The task was to find, among 9 crystals of space group P4/mmm, one whose volume per atom was 35.30 Å³ within 0.50 Å³. Candidates were calculated one at a time with PBE in VASP. Below is the mean atomic mass of each candidate, which was known before the search.

```
candidate  mean atomic mass (u)
HfCl4F                       57
SmZn3I2                     100
TaF                         100
ZnAuF3                       64
LaTaO                       112
BiAs4Se                      98
KScS2                        37
HoSbTe3                     134
LuIn2BrO2                    86
```

For crystals of space group P4/mmm, a higher mean atomic mass had mostly come with a larger volume per atom in earlier results, so the search followed that trend. The search began with ZnAuF3, at 18.27 Å³. The result was below the target, so HoSbTe3 came next, at a higher mean atomic mass of 134 u. It gave 35.43 Å³. It met the target of 35.30 Å³, so no further crystals were examined.